### A crystal of specified band gap from crystals that contain sulfur

Which of 9 crystals that contain sulfur has a band gap of 1.740 eV, within 0.100 eV? The band gap is calculated with HSE06 in VASP, one candidate at a time. Values of mean nearest-neighbour distance for the candidates, taken from earlier calculations:

```
candidate          structure  mean nearest-neighbour distance (Å)
KNbS3       cubic perovskite                                2.616
RhSbS                  P2_13                                2.458
CuAgHgSiS4               I-4                                2.269
MgZn2CdS4              I-42m                                2.396
ZnAg2SiS4                I-4                                2.270
GeS2                  P3_121                                2.223
Be2GaCuS4              I-42m                                2.169
MgHg3Se2S2               R3m                                2.579
ScInS2                   R3m                                2.722
```

Earlier results for crystals that contain sulfur show that a larger mean nearest-neighbour distance mostly goes with a smaller band gap. This guides the choice among the candidates.

First candidate: KNbS3, giving 0.000 eV. To bring the value up, MgZn2CdS4 with a smaller mean nearest-neighbour distance (2.396 Å) is calculated next: 3.192 eV. A straight line through the last two results puts the target at a mean nearest-neighbour distance of about 2.496 Å. Of those left, RhSbS comes nearest (2.458 Å) and gives 1.549 eV. Mean nearest-neighbour distance of the wanted crystal, as inferred from the results and the search rule: between 2.396 Å and 2.458 Å. No untried candidate lies in this range, so the search stops here. The closest value, 1.549 eV, belongs to RhSbS.